To find the crystal among 12 crystals of space group P3m1 that contain carbon whose Fermi velocity is 3.883 ×10⁵ m/s, within 0.100 ×10⁵ m/s, the candidates were calculated one by one with VASP at the r2SCAN level. For the structures, I used geometries that had been relaxed earlier with PBE. For each candidate, the mean atomic mass is already known, as shown in the table below.

| candidate | mean atomic mass (u) |
|---|---|
| TaSnPbC | 129.7 |
| TiMoC | 51.9 |
| GeSnPbC | 102.6 |
| Nb2CN | 53.0 |
| Nb2PC | 57.2 |
| TaWC | 125.6 |
| VInSnC | 74.1 |
| Tl2CO | 109.2 |
| HfTaCN | 96.4 |
| TaNbC | 95.3 |
| NbWC | 96.3 |
| GeSn2C | 80.5 |

Earlier results for crystals of space group P3m1 that contain carbon show that those with a higher mean atomic mass mostly also have a higher Fermi velocity, and this trend was used to guide the choice of candidates. The first candidate is GeSnPbC, whose Fermi velocity comes out as 6.354 ×10⁵ m/s. The value is above the target, so the search moves to a candidate with a lower mean atomic mass. This is Nb2PC, whose mean atomic mass is 57.2 u, and it gives 3.889 ×10⁵ m/s. That is within the tolerance, which identifies this crystal as the one being searched for.